Search over biaxial strain in its plane for a wanted ionisation energy of ZrPtSn2Se8 (single layer)

Here the biaxial strain in its plane is varied until the calculated ionisation energy of ZrPtSn2Se8 (single layer) lies within 0.01 eV of 6.58 eV. All runs use PBE0@PBE in GPAW. The structures used here were relaxed beforehand with PBEsol, a separate method from the one used for the properties. Calculations are limited to a fixed set of settings, namely 0, +0.75, +1.5 and +2.25 %.

A first calculation at 0 % yields 6.50 eV.

With the starting setting at the edge of what is available and its result below the target, the search can only proceed in one direction. It moves to +1.5 %, where the calculation returns 6.66 eV.

Drawing a straight line through the two most recent results puts the target near +0.75 %, so the next run uses the closest available setting, +0.75 %, and obtains 6.58 eV.

This result lies within the tolerance around the target of 6.58 eV, so the search stops here after three runs.